Using PBEsol in VASP, we look for the share of Al replaced by Ga that brings the refractive index of LiAlO2 (R-3m) to 1.928, within 0.008. The runs can only be made at the following settings: 0, 33.3, 66.7 and 100 %.

The first run, at 33.3 %, gives 1.821.

This is too low, and a single run does not show which way to go. So a second run is made at 100 %. It gives 1.932. This is within the tolerance, so the search ends after two runs.